At what biaxial strain in the (001) plane does the minimum direct gap of LaYSc2O6 (Cm) reach 3.57 eV, to within 0.01 eV? We answer this with calculations using LDA in Quantum ESPRESSO 7.5. The choice is restricted to -1, 0, +1 and +2 %, since these are the only settings at which a run can be made.

At 0 %, the starting point, the result is 3.39 eV.

We are below the target, and one run cannot show the way. A second run, at -1 %, gives 3.32 eV.

A straight line through the last two runs reaches the target at about +2.6 %. The nearest setting available is +2 %, which gives 3.56 eV.

This result lies within the tolerance, which completes the search.